We want to find the share of Zn replaced by Mg at which ZnO (wurtzite) has a gap between filled and empty levels of 2.451 eV, to within 0.020 eV, using HSEsol in the unnamed plane-wave code. The geometries were taken from an earlier relaxation with PBE. Because runs can only be done at 0, 5.56, 12.5 and 25 %, the question has to be settled at one of these settings.

Starting from 25 %, the result is 2.720 eV.

The first run used the setting at the very end of the range, and its result came out too high. That leaves only the settings on one side of it, so the next run used 5.56 %, which gave 2.439 eV.

This meets the tolerance, and the search is finished.

Interpolated between the runs, the setting for exactly 2.451 eV comes out at about 6.39 %.